The goal is a lattice parameter a of 5.203 Å, within 0.030 Å, for BeSe (zinc blende). The setting to adjust is the share of Be replaced by Mn, and each run uses PBEsol in VASP. For this exercise, the available settings are limited to 0, 25, 75 and 100 %.

We start at 0 % and obtain 5.135 Å.

Since the starting setting was an extreme one and its result came out too low, the search can only move in one direction. Trying 25 % gives 5.304 Å. No setting meets the tolerance. The target of 5.203 Å lies between the results for 0 % and 25 %, two neighbouring settings, but neither is close enough. The closer one is 0 %, with 5.135 Å. A straight line between the two results reaches 5.203 Å at about 10 %.